## Search of crystals that contain tellurium by minimum direct gap

The candidates are 8 crystals that contain tellurium. The goal is a minimum direct gap of 2.7 eV, within 0.1 eV. We calculate the minimum direct gap of one candidate after another, with r2SCAN in GPAW 26.7.0. Relaxation of the structures was done earlier, with PBE.

The table below gives the known mean atomic mass of each candidate.

\begin{tabular}{lr}
\hline
candidate & mean atomic mass (u) \\
\hline
HfTeO4 (Cmmm) & 61.7 \\
Mg4Te3Se (P-43m) & 69.9 \\
Ga2TeSe (Fmmm) & 86.5 \\
ScBiTeO2 (I4mm) & 82.7 \\
GeTe (R3m) & 100.1 \\
Ba2HfTe4 (I4/mmm) & 137.7 \\
Zn4TeSe3 (Cm) & 78.3 \\
Sc2GeTe2Se2 (Imm2) & 82.2 \\
\hline
\end{tabular}

Among crystals that contain tellurium, earlier results link mean atomic mass and minimum direct gap. A higher mean atomic mass mostly means a smaller minimum direct gap. We pick candidates on that basis. Start with Sc2GeTe2Se2. The result is 0.7 eV. That is too low. So a crystal with a lower mean atomic mass is next: Mg4Te3Se, with 69.9 u. It gives 2.7 eV. The result meets 2.7 eV. This is the crystal we sought, found after two runs.